Which of 11 films that contain titanium has a density of states near the Fermi level of 0.82 states/eV per atom, within 0.03 states/eV per atom, is examined here with PBE in Quantum ESPRESSO, the density of states near the Fermi level being calculated for one candidate at a time. As a starting point, the mean nearest-neighbour distance of each candidate, as determined in earlier calculations, is shown below.

```
candidate,crystal structure,film,mean nearest-neighbour distance (Å)
Ti6CN5(010),C2/m,4.5 Å,2.068
Ti2BrN(11-20),P-6m2,9.3 Å,2.205
TiNbCN(110),P4/mmm,8.8 Å,2.091
Ti2Pt5Mo3(100),–,"11 Å, Ti at the surface",2.713
Hf2TiN3(001),Immm,14.2 Å,2.170
Zr3Ti2C5(001),–,"12 Å, Ti at the surface",2.204
TiGe2(100),Fddd,6.3 Å,2.567
ZrTiNbN3(010),Imm2,6.6 Å,2.127
TiSi(001),Pnma,7.5 Å,2.461
TiVC2(11-20),R-3m,6.0 Å,1.980
TiTa(010),Cmmm,9.3 Å,2.735
```

Earlier results for films that contain titanium show that those with a larger mean nearest-neighbour distance mostly have a higher density of states near the Fermi level. This trend was used to guide the choice of candidates.

For Hf2TiN3(001), the first crystal calculated, the density of states near the Fermi level comes out as 0.53 states/eV per atom. This result is too low, so a crystal with a larger mean nearest-neighbour distance is taken next: Ti2BrN(11-20), with a mean nearest-neighbour distance of 2.205 Å. It gives 0.81 states/eV per atom. This crystal meets the target within the tolerance and is thus the one being looked for.